The question is which share of In replaced by Ga brings the density of InP (zinc blende) to 4.35 g/cm³, within 0.03 g/cm³. Runs with PBEsol in VASP 6.6.1 are used to find it. Runs could be carried out at 0, 25, 50, 75 and 100 % and at no other setting.

The search begins at 0 %, which gives 4.77 g/cm³.

The first run was made at an extreme setting. Its result was too high. This left only the settings on one side as candidates. The next choice was 50 %, which gave 4.52 g/cm³.

Drawing a straight line through the last two points places the target near 84 %. At 75 %, the nearest setting, the result is 4.36 g/cm³.

With this result, the target of 4.35 g/cm³ is met within the tolerance. The search is complete.